### Selecting from crystals that contain scandium by maximum zone-centre phonon frequency without LO shift

Which of 17 crystals that contain scandium has a maximum zone-centre phonon frequency without LO shift of 202 cm⁻¹, to within 20 cm⁻¹? We calculate the maximum zone-centre phonon frequency without LO shift with r2SCAN in VASP 6.6.1, one candidate at a time.

From earlier calculations, the candidates have these values of mean nearest-neighbour distance:

| candidate | mean nearest-neighbour distance (Å) |
|---|---|
| YSc4N5 (C2/m) | 2.2363 |
| Sc2Al3InN6 (P-3m1) | 2.1230 |
| Sc3AlO (Pm-3m) | 2.3718 |
| ScCuSe2 (I-42d) | 2.4752 |
| ScPdSb (half-Heusler) | 2.7489 |
| ScAlIn2N4 (Cmmm) | 2.1884 |
| Sc2BN3 (P-3m1) | 2.0838 |
| Y2ScAlN4 (P4mm) | 2.1217 |
| Y2Sc3N5 (I4/mmm) | 2.2548 |
| ScAu (CsCl type) | 2.9330 |
| Sc3SnB (Pm-3m) | 2.5194 |
| ScTe (rock salt) | 2.9466 |
| Sc2Al2InN5 (R-3m) | 2.1643 |
| ScCu2 (I4/mmm) | 2.6571 |
| Sc3InN4 (P-6m2) | 2.1549 |
| ScAlIn2N4 (P3m1) | 2.0393 |
| ScAl2Ga3N6 (P-4m2) | 1.9405 |

We choose with a rule drawn from earlier results for crystals that contain scandium: a larger mean nearest-neighbour distance mostly means a lower maximum zone-centre phonon frequency without LO shift.

We calculate Sc3InN4 first and obtain 606 cm⁻¹.

The value exceeds the target, so we turn to a crystal with a larger mean nearest-neighbour distance. For ScCu2, at 2.6571 Å, the result is 263 cm⁻¹.

A straight line through the last two results puts the target at a mean nearest-neighbour distance of about 2.7464 Å. Of the candidates left, ScPdSb comes nearest (2.7489 Å), and it gives 216 cm⁻¹.

Since the result lies within the tolerance, this is the crystal sought and no further candidates need checking.